Matching a desired minimum direct gap within a set of crystals that contain bismuth

We want to find, among 10 crystals that contain bismuth, one whose minimum direct gap is 2.00 eV to within 0.09 eV. Each candidate is calculated in turn with HSE06@PBE in GPAW. These calculations start from structures previously relaxed with PBE.

The following table gives the known mean atomic mass for every candidate.

```
candidate  structure  mean atomic mass (u)
Ca3BiP         P-6m2                    72
BiSbS3        Pmc2_1                    85
Bi3AsO7          P-1                    74
NaBiO2          P4mm                    66
NaHf2BiO6       P4mm                    68
BaLiBi         P-62m                   118
LiBiO3           R-3                    53
YBiO4       I4_1/amd                    60
NaBiTe2         R-3m                   122
Ca4BiSbO        I4mm                    72
```

Earlier results for crystals that contain bismuth show that those with a higher mean atomic mass mostly have a smaller minimum direct gap. This guides the choice of the next candidate.

The first candidate is LiBiO3, and its minimum direct gap comes out as 2.57 eV. This is too high, so we turn to a crystal with a higher mean atomic mass: NaBiO2, with 66 u. It gives 2.57 eV. Since the result is too high, we move to Bi3AsO7, whose mean atomic mass of 74 u is higher. Its result is 3.40 eV. Here the rule of thumb fails: Bi3AsO7 lies further from the target, which shows that the mean atomic mass is not the only factor. Since the result is too high, we move to BaLiBi, whose mean atomic mass of 118 u is higher. Its result is 1.04 eV. The value lies below the target, so the next candidate should have a lower mean atomic mass. We choose BiSbS3 (85 u) and obtain 1.94 eV. This is the crystal we wanted, and the search ended after five runs.